Setting the mean nearest-neighbour distance of TaWSe3S (Pm) by adjustment of strain along [100] under uniaxial stress

At which strain along [100] under uniaxial stress does the mean nearest-neighbour distance of TaWSe3S (Pm) come to 2.5014 Å, within 0.0006 Å? Calculations with PBE+D3(BJ), performed in VASP 6.6.1, are used to answer this. Only the following settings can be evaluated: -1.5, 0, +1.5 and +3 %.

At 0 %, the initial run gives 2.4977 Å.
With the result too low, the next setting is chosen on the side indicated by physics: stretching a crystal usually moves its atoms apart. The run at +3 % returns 2.5038 Å.
A straight line through the last two runs reaches the target at about +1.8 %. The nearest available setting is +1.5 %, which gives 2.5010 Å.
This meets the tolerance, and the search is complete after three runs.